One candidate at a time, calculations with PBE in VASP determine the formation energy until one of 9 crystals of space group Fmm2 that contain molybdenum gives −0.041 eV/atom within 0.010 eV/atom.

The table below lists the volume per atom for each candidate, taken from earlier calculations.

| candidate | volume per atom (Å³) |
|---|---|
| TaW2Mo2 | 16.365 |
| NbWMo | 16.566 |
| TaWMo | 16.638 |
| Nb2WMo2 | 16.702 |
| VCo2MoSi2 | 13.998 |
| VWMoSi6 | 13.398 |
| TiTaAl9Mo | 15.609 |
| Ti3Co2Mo | 14.373 |
| Ta3Co2Mo | 15.182 |

Earlier results for crystals of space group Fmm2 that contain molybdenum show that those with a larger volume per atom mostly have a higher formation energy. This guides the choice of candidates. The search starts with TaWMo, whose formation energy comes out at −0.077 eV/atom. The value is too low, so Nb2WMo2, with a larger volume per atom of 16.702 Å³, comes next and gives −0.047 eV/atom. This crystal meets the target of −0.041 eV/atom, so no further candidate follows.